To find which of 12 crystals that contain arsenic reaches a shear modulus of 31.5 GPa, to within 0.6 GPa, the candidates go through MACE-MPA-0 calculations in MACE 0.3.16 one at a time. The table shows the mean nearest-neighbour distance for every candidate, taken from earlier calculations.

| candidate | structure | mean nearest-neighbour distance (Å) |
|---|---|---|
| Al2GaInSbAs3 | Cm | 2.5207 |
| Ga7InAs8 | Pm | 2.4961 |
| ZnCdSn2As4 | I-4 | 2.5639 |
| SrAs2O6 | P-31m | 1.9445 |
| Al6As3P2N | P31m | 2.2176 |
| GaIn2As2P | Cm | 2.5147 |
| AlGa3InAs4N | Cm | 2.3066 |
| Sr2LaTaAs4 | C2/m | 2.8365 |
| Al5Sb2As2P | Cm | 2.4783 |
| Mg4As2Te | P4/mmm | 2.7810 |
| Sb7As | R3m | 2.8383 |
| Ga5SbAs4 | Cm | 2.5036 |

A pattern from earlier results for crystals that contain arsenic helps here: those whose mean nearest-neighbour distance is larger mostly have a shear modulus that is lower.

For ZnCdSn2As4, the first candidate, the result is 19.0 GPa.

The value is below the target, so the next choice is Al6As3P2N, with a smaller mean nearest-neighbour distance of 2.2176 Å, and it gives 33.7 GPa.

A linear estimate from the last two results points to a mean nearest-neighbour distance near 2.2694 Å. The closest remaining candidate is AlGa3InAs4N, with 2.3066 Å, and its result is 31.1 GPa.

That is close enough to the target to end the search, after three runs, with this crystal.